A target band gap among crystals that contain indium

Calculations with revTPSS in VASP are made, candidate by candidate, to find which of 14 crystals that contain indium reaches a band gap of 0.789 eV within 0.100 eV. The geometries used here were obtained from an earlier relaxation with PBE.

Each candidate is listed below with its known mean atomic mass.

| candidate | mean atomic mass (u) |
|---|---|
| BaSrTaInO6 (I4/mmm) | 61.7 |
| ScIn3O6 (R3) | 48.5 |
| Sc3AlInN5 (R3m) | 34.7 |
| Al2InN3 (P-3m1) | 35.1 |
| YSc4Ga2InN8 (C222) | 39.7 |
| In2O3 (Pbcn) | 55.5 |
| InTlSeS (P4/mmm) | 107.6 |
| GaIn4Sb3As2 (R3m) | 104.4 |
| AlInFe2Cu2 (P-6m2) | 63.4 |
| Al3InP4 (Amm2) | 40.0 |
| AlGaIn2S6 (R3) | 51.9 |
| TaInSi2O8 (I-4m2) | 40.0 |
| AlInBi2 (Pmmm) | 139.9 |
| InAuTeS (R3m) | 117.9 |

The choice is guided by earlier results for crystals that contain indium, in which a higher mean atomic mass mostly came with a smaller band gap.

The first candidate is Sc3AlInN5, with a calculated band gap of 0.911 eV. A higher mean atomic mass is sought because the last value is too high. The candidate YSc4Ga2InN8 (39.7 u) is taken and gives 1.233 eV. The value obtained for YSc4Ga2InN8 moved in the wrong direction, so the mean atomic mass alone does not decide the outcome. Further candidates are calculated. As the last value lies above the target, In2O3, with a higher mean atomic mass of 55.5 u, follows. It yields 0.746 eV. This is the crystal that was looked for. The search is concluded after three runs.